Among 11 crystals of space group P4/mmm, we look for one with an effective hole mass of 0.579 mₑ, within 0.080 mₑ. The effective hole mass is calculated with LDA using CP2K, for one candidate after another.

For each candidate, the minimum direct gap is known from earlier calculations:

```
candidate	minimum direct gap (eV)
Na3I2Br	2.36
TiSn3O6	1.15
Na2CdCl2F2	3.63
LaSc2S4I	0.43
Cs2CdCl2F2	3.66
ZrTiGe2O6	1.45
Rb2CdCl2F2	3.82
Al2InF9	4.88
MgSiF6	2.00
YAlN2	0.66
ScAlN2	0.49
```

The choice is guided by earlier results for crystals of space group P4/mmm. In these, a larger minimum direct gap mostly comes with a larger effective hole mass. Our first choice is MgSiF6, and its effective hole mass turns out to be 2.370 mₑ. Too high. LaSc2S4I, with a smaller minimum direct gap of 0.43 eV, comes next. It yields 0.527 mₑ. Since the result lies within the tolerance of the target, this is the crystal we were searching for.